### Finding the right biaxial strain in the (010) plane for a chosen density in La5YO9 (Cm)

At which biaxial strain in the (010) plane does the density of La5YO9 (Cm) reach 6.85 g/cm³, to within 0.01 g/cm³? Calculations with PBEsol in VASP 6.6.1 can answer that. Not every setting is open to calculation. Runs can be carried out at -3.6, -2.4, -1.2 and 0 % only.

The first run, at −1.2 %, gives 6.70 g/cm³.

It is well established that stretching a crystal usually lowers its density. Given that the current value is too low, −3.6 % is the natural next choice, and it yields 6.86 g/cm³. That is within the tolerance, so the search ends after two runs.